Data on TaWCN (Pmm2): strain normal to the plane versus biaxial strain in the (001) plane

The aim here is to find the biaxial strain in the (001) plane at which the strain normal to the plane of TaWCN (Pmm2) reaches -0.70 % within 0.10 %, using MACE-MPA-0 calculations in MACE 0.3.16. Runs are available at -2, -1, +1 and +2 % and at no other settings, which means the setting in question can only be one of these.

Starting at +2 %, the calculation gives -1.30 %. It is known that a crystal that is stretched in a plane usually gets thinner across it. With the current value too low, this pointed the search toward -1 %, and the run there gave 0.72 %. A straight line through the last two runs reaches the target at about +1.1 %, so the nearest available setting, +1 %, is taken next and gives -0.67 %. This lies within the tolerance, so the search ends here after three runs.